# The Young's modulus of crystals of space group P3m1 that contain antimony: a screening study

We search 10 crystals of space group P3m1 that contain antimony for a crystal whose Young's modulus is 31 GPa to within 3 GPa. Each candidate is calculated separately with PET-OMat-S, using UPET 0.3.1.

The mean nearest-neighbour distance of each candidate is known from earlier calculations and is listed in the table below.

| candidate | mean nearest-neighbour distance (Å) |
|---|---|
| Ga3In3Sb2P4 | 2.5385 |
| Ag2AuSb | 2.9364 |
| In3SbPN | 2.4293 |
| InBSbN | 1.9066 |
| Al4Ga2SbAs5 | 2.5048 |
| InAuPdSb | 2.7840 |
| Al2In4Sb3P3 | 2.6009 |
| VMnSbAs | 2.5760 |
| NiCuSbAs | 2.4950 |
| Mn3Au2PtSb3 | 2.7302 |

Earlier results for crystals of space group P3m1 that contain antimony show that those with a larger mean nearest-neighbour distance mostly have a lower Young's modulus, and we use this to guide the choice.

The search begins with Al2In4Sb3P3, for which the Young's modulus is 68 GPa. This is too high, so we move to a crystal with a larger mean nearest-neighbour distance: Ag2AuSb, with 2.9364 Å. It gives 16 GPa. A linear estimate from the last two results places the target near a mean nearest-neighbour distance of 2.8396 Å. The nearest remaining candidate is InAuPdSb (2.7840 Å), which yields 49 GPa. After three runs, we stop the search without having found the crystal we were looking for. The rule we followed, together with the values obtained so far, places the wanted mean nearest-neighbour distance between 2.7840 Å and 2.9364 Å. No candidate left on the list lies in that interval. The nearest value we obtained was 16 GPa, for Ag2AuSb.